**Crystals of four elements: selection by elastic constant C44**

Which of 9 crystals of four elements has an elastic constant C44 of 9 GPa, within 1 GPa? To answer this, the elastic constant C44 is calculated for one candidate at a time with PET-OMAD-S in UPET.

Values of the formation energy, taken from earlier calculations, are shown for every candidate in the table.

```
candidate   structure  formation energy (eV/atom)
BaAlGeH          P3m1                      -0.554
ScAl2In2N5      I-4m2                      -0.873
Cd6Te2SeS3       P3m1                      -0.500
Y3Al2InN6        P3m1                      -1.099
Sc2Pb2P2C       P-6m2                      -0.137
BaMgAgGe2       I-4m2                      -0.455
Mg4SnTe4Se        R3m                      -0.765
Cu4TeSeS2         R3m                      -0.125
Zn2InAgSe4      I-42m                      -0.508
```

Earlier results for crystals of four elements show that those with a higher formation energy mostly have a lower elastic constant C44, and this guides the choice. The first candidate is Zn2InAgSe4, with a calculated elastic constant C44 of 29 GPa. Because the last result is too high, Sc2Pb2P2C is chosen next for its higher formation energy, -0.137 eV/atom. It yields 9 GPa. Since its value falls within the tolerance, this crystal is the one sought.